# A target formation energy among crystals that contain gallium

The target is a formation energy of -0.37 eV/atom, with a tolerance of 0.05 eV/atom. There are 10 crystals that contain gallium to choose from. Each formation energy comes from a PBE calculation in VASP.

The mean atomic mass is already known for each candidate. It is listed below.

| candidate | structure | mean atomic mass (u) |
|---|---|---|
| AlGaInSb3 | Cm | 96.1 |
| AlGaCu2Te4 | I-4 | 91.8 |
| Al3GaB2As4P2 | Cm | 44.5 |
| Al5GaN6 | R3 | 24.1 |
| GaInGeSe4 | I-4m2 | 81.9 |
| Sc4AlGaN6 | C2/m | 30.0 |
| Al5GaSbP5 | Cm | 40.1 |
| HoGa2Co3 | P6/mmm | 80.2 |
| MgGa2SiO6 | P-6m2 | 28.8 |
| Mn3Ga | Pm-3n | 58.6 |

For crystals that contain gallium, earlier data link mean atomic mass and formation energy. A higher mean atomic mass mostly comes with a higher formation energy. The search follows this link. For Sc4AlGaN6, the first candidate, the formation energy is -1.43 eV/atom. This is too low. So a crystal with a higher mean atomic mass is next: HoGa2Co3, with 80.2 u. It gives -0.37 eV/atom. The search is complete after two runs. This crystal meets the target.